# A search of films that contain oxygen for a chosen electron affinity

The question is which of 9 films that contain oxygen has an electron affinity of 4.8 eV, within 0.1 eV. The electron affinity is calculated with LDA in CP2K, one candidate at a time. Atomic positions and cells were taken from a prior relaxation with r2SCAN. Values of the band gap from earlier calculations are available for all candidates and are shown below.

| candidate | crystal structure | film | band gap (eV) |
|---|---|---|---|
| LaCO(010) | C2/m | 5.9 Å | 2.7 |
| ZnSnO3(0001) | R-3 | 14.0 Å | 1.7 |
| MnSeO3(100) | Pnma | 12.0 Å | 0.9 |
| V2O5(010) | Pmmn | 5.8 Å | 1.4 |
| MgCd3O4(010) | Amm2 | 12.9 Å | 0.6 |
| LaVO4(110) | I4_1/amd | 7.9 Å | 2.8 |
| TiO2(001) | C2/m | 18.8 Å | 2.4 |
| Al2Ga2GeO8(001) | C2/m | 22.9 Å | 1.4 |
| ZrO2(110) | I4_1/amd | 7.1 Å | 3.1 |

The choice is guided by earlier results for films that contain oxygen, in which the electron affinity mostly falls as the band gap rises.

First to be calculated is V2O5(010), which comes out at 5.5 eV. As the result is too high, the search moves to a larger band gap and takes ZnSnO3(0001) (1.7 eV), which comes out at 5.5 eV. Since the result lies above the target, the next candidate should have a larger band gap. The crystal TiO2(001), with 2.4 eV, gives 4.8 eV. With this the result falls inside the tolerance, which identifies the crystal that was looked for.